The band gap of GeSb2Te2S2 (R3m) as a function of biaxial strain in the (0001) plane

We searched for the biaxial strain in the (0001) plane that brings the band gap of GeSb2Te2S2 (R3m) to 0.82 eV within 0.01 eV, calculating each setting with HSE06 in the unnamed plane-wave code. Before the calculations, the structures were relaxed with a different method, rVV10. Calculations are available only at 0, +1, +2 and +3 %, so the answer is limited to these settings.

The search began at 0 %, where the value is 0.97 eV. With the first run at an extreme setting giving too high a value, there was only one way to go, and +2 % was run next, giving 0.82 eV. The result falls within the tolerance, so no further runs are needed. In total the search took two runs.